The density of Hf2TiN3 (C2/m) as a function of strain along [001] under uniaxial stress, with a search for a target value

Here I determine, with WC calculations in SIESTA, the strain along [001] under uniaxial stress at which Hf2TiN3 (C2/m) has a density of 11.48 g/cm³ within 0.01 g/cm³. I could only run the calculations at -3, -2, -1 and 0 %.

The first run, at 0 %, gives 11.37 g/cm³. The last result was too low. Since stretching a crystal usually lowers its density, the target lies toward −2 %, and that run gave 11.48 g/cm³. With this, the search is done. The result is within the tolerance, and it took two runs.